At which biaxial strain in the (001) plane does the density of states near the Fermi level of Sr3Ru2Br2O5 (I4/mmm) reach 0.563 states/eV per atom, within 0.005 states/eV per atom? Calculations with PBEsol in VASP answer this. Runs can be made at -3, -1.5, 0, +1.5 and +3 % only.

A first calculation at -1.5 % yields 0.615 states/eV per atom.
This is too high. One run does not show which way to go. A second run is made at +1.5 %. It gives 0.642 states/eV per atom.
The value moved away from the target. So -3 %, in the other direction, is tried next. It gives 0.560 states/eV per atom.
The value is within the tolerance of the target, so the search stopped.
Interpolation between the runs gives exactly 0.563 states/eV per atom at about -2.92 %.

The following table summarizes the runs. Their order is the order in which they were made.

| strain (%) | DOS within 0.4 eV of the Fermi level (states/eV per atom) |
|---|---|
| -1.5 | 0.615 |
| 1.5 | 0.642 |
| -3 | 0.560 |